This search looks for the pressure that brings the minimum direct gap of B6PN5 (P-62m) to 1.644 eV within 0.040 eV. All runs use HSE06@PBE in GPAW. Relaxation of the structures had been done with rev-vdW-DF2 before this step. At present, the calculations can be carried out at 0, 1.5, 3, 4.5 and 6 GPa only.

A first run at 4.5 GPa comes out at 1.305 eV.

The result lies below the target. To find out which way to move, a second run is made at 1.5 GPa, giving 1.643 eV. This lies within the tolerance, so the search ends here.